Searching crystals that contain bismuth for a chosen minimum direct gap

We have 13 crystals that contain bismuth and want one whose minimum direct gap is 2.22 eV, give or take 0.08 eV. The minimum direct gap is calculated with VASP at the optB88-vdW level, one crystal at a time. The crystal structures used here had already been relaxed with PBE+D3(BJ), which is a different method.

The table below lists the mean atomic mass of each candidate, which is already known.

| candidate | structure | mean atomic mass (u) |
|---|---|---|
| Bi4S3O3 | C2 | 98 |
| BiSb3Te2Se4 | Pm | 115 |
| BiSbTe2Se | R3m | 133 |
| BiAsN2F2 | C2/c | 58 |
| Bi2Te3 | R-3m | 160 |
| CuBiCl4 | C2/m | 69 |
| LiBiCl4 | C2/m | 60 |
| BiIO | P4/nmm | 117 |
| Bi2S2O | P4/nmm | 100 |
| Bi3As3Te4Se2 | P3m1 | 127 |
| NbBiC2 | R3m | 81 |
| InBiSe3 | C2/m | 112 |
| BiSCl | Pnma | 92 |

Among crystals that contain bismuth, a higher mean atomic mass has mostly gone with a smaller minimum direct gap in earlier results, and this helps us decide what to try next.

Our first calculation is for BiSbTe2Se, and it gives 0.19 eV. Too low. Following the rule of thumb, we move to a lower mean atomic mass and try CuBiCl4 (69 u), which gives 0.69 eV. That is too low, so we pick a crystal with a lower mean atomic mass: BiAsN2F2, whose mean atomic mass is 58 u. It gives 2.19 eV. This is within the tolerance, so this crystal is the one we were looking for.